Identification of a crystal with a prescribed minimum direct gap among crystals that contain tellurium

Among 9 crystals that contain tellurium, a crystal with a minimum direct gap of 1.50 eV within 0.03 eV is sought. The candidates are calculated one after another with rev-vdW-DF2 in VASP 6.6.1.

The mean nearest-neighbour distance of each candidate, known from earlier calculations, is listed in the following table.

\begin{tabular}{lr}
\hline
candidate & mean nearest-neighbour distance (Å) \\
\hline
WTeSe (Pnnm) & 2.608 \\
W4TeS7 (R3m) & 2.443 \\
W2Mo2TeSe7 (P3m1) & 2.561 \\
ScSnBiTe4 (R3m) & 3.013 \\
Ge4TeSeS2 (Cm) & 2.507 \\
W2Te3S (Cm) & 2.573 \\
Bi6Te3Se4S2 (P-1) & 2.895 \\
TeI (Aea2) & 2.975 \\
Na2TeO3 (Pma2) & 2.042 \\
\hline
\end{tabular}

Earlier results indicate that, within crystals that contain tellurium, the minimum direct gap mostly falls as the mean nearest-neighbour distance rises: those with a larger mean nearest-neighbour distance have a smaller minimum direct gap. The search was directed on this basis.

The first candidate is WTeSe, for which a minimum direct gap of 0.90 eV is obtained. The value is too low, and W4TeS7, having a smaller mean nearest-neighbour distance of 2.443 Å, is therefore examined. It gives 1.51 eV. The target of 1.50 eV is reached within the tolerance, and the search was completed after two runs with this crystal.